Problem: at which biaxial strain in its plane does the mean nearest-neighbour distance of Ge2BiSb3Te8 (single layer) reach 2.9873 Å, to within 0.0010 Å? We answer this with MACE-MPA-0 calculations in MACE. Keep in mind that calculations are available only at 0, +0.75, +1.5 and +2.25 %, so the answer has to be one of these settings.

The calculation at 0 % comes out at 2.9845 Å.

So far the result is too low. Recall that stretching a crystal usually moves its atoms apart. Following that, we try +0.75 % next and obtain 2.9893 Å. Neither 0 % nor +0.75 % gives a result within the tolerance, although the target of 2.9873 Å lies between them and they are adjacent settings. The closest result is the one for +0.75 %, namely 2.9893 Å. A straight-line estimate between the two places the target at about +0.44 %.